### Selecting a crystal from crystals that contain gallium by its effective electron mass

Which of 8 crystals that contain gallium has an effective electron mass of 0.329 mₑ, within 0.010 mₑ? I calculate the effective electron mass with PBEsol in VASP, one candidate at a time. The geometries come from a prior relaxation carried out with LDA. The band gap of each candidate is known from earlier calculations and is listed below.

```
candidate     structure  band gap (eV)
Al3Ga2In3As8         Pm            0.7
AlGaInAs3          P3m1            0.3
Al2GaP3            P3m1            1.4
AlGa4In3As8          Pm            0.3
Al4GaIn3As8        Amm2            0.9
YSc2Ga2N5          Imm2            0.7
AlGaAg2Te4          I-4            0.8
Ga4AsP3            Amm2            1.2
```

The choice follows what earlier results show for crystals that contain gallium, namely that the effective electron mass tends to rise with the band gap. My first run is for AlGaAg2Te4, and the result is 0.079 mₑ. That is too low, so I take a crystal with a larger band gap next: Al2GaP3, whose band gap is 1.4 eV. It gives 0.328 mₑ. That matches the target of 0.329 mₑ within the tolerance, and I stop after two runs.